Search among 12 films with (0001) faces for a surface energy of 2.0 J/m², within 0.1 J/m². Method: MACE-MPA-0+D3(BJ) in MACE, one candidate per run.

The mean nearest-neighbour distance of each candidate is known from earlier calculations:

```
candidate       crystal structure    film  mean nearest-neighbour distance (Å)
Na3Sb(0001)              P6_3/mmc  14.2 Å                                 3.07
ScInO3(0001)                  R-3  14.4 Å                                 2.08
SiO2(0001)                 P3_221  12.7 Å                                 1.60
La2O3(0001)                 P-3m1  12.1 Å                                 2.42
Lu2O3(0001)                 P-3m1  11.4 Å                                 2.21
Ge3N4(0001)                P6_3/m   4.7 Å                                 1.80
NaMo3Se3(0001)             P6_3/m   6.7 Å                                 2.64
Gd2O3(0001)                 P-3m1  11.7 Å                                 2.31
AlGaO3(0001)                  R-3  13.4 Å                                 1.87
Y2O3(0001)                   R-3c   7.6 Å                                 2.17
Sc2O3(0001)                  R-3c   9.4 Å                                 2.03
GeS2(0001)                 P3_221   9.2 Å                                 2.17
```

Earlier results for films with (0001) faces show that those with a larger mean nearest-neighbour distance mostly have a lower surface energy. This guides the choice of candidates.

Candidate 1, Na3Sb(0001): surface energy 0.4 J/m².

Below target. Sc2O3(0001), whose mean nearest-neighbour distance is smaller at 2.03 Å, gives 1.7 J/m².

By a linear estimate from the last two results, the target lies at about 1.79 Å in mean nearest-neighbour distance. Next is Ge3N4(0001) (1.80 Å): 2.0 J/m².

This crystal is the one sought. Search complete.